**Finding the pressure that gives Fe3Pt (Cu3Au type) a chosen maximum atomic spin moment**

The aim here is to find the pressure that gives Fe3Pt (Cu3Au type) a maximum atomic spin moment of 2.636 μB, within 0.007 μB. All runs use PBE, in FLEUR. The calculations cover only the settings 0, 3, 6, 9 and 12 GPa.

A first run is made at 3 GPa. The result is 2.709 μB. This lies above the target. To find the direction, a second run is made at 0 GPa. The result is 2.735 μB. A straight line through the last two points crosses the target at about 11.4 GPa. The run at 12 GPa, the nearest setting, gives 2.616 μB. By a linear estimate from the last two runs, the target lies at about 10.0 GPa. The next run is at 9 GPa, the closest setting. It gives 2.653 μB. Between 9 GPa and 12 GPa there is no further setting. The target of 2.636 μB falls between their results, but neither lies within the tolerance. So the search stops here. The closer one is 9 GPa, giving 2.653 μB. A linear estimate places the target at about 10.4 GPa.

The table that follows summarises the runs. Their order is the order of calculation.

| pressure (GPa) | max. spin moment of an atom (μB) |
|---|---|
| 3 | 2.709 |
| 0 | 2.735 |
| 12 | 2.616 |
| 9 | 2.653 |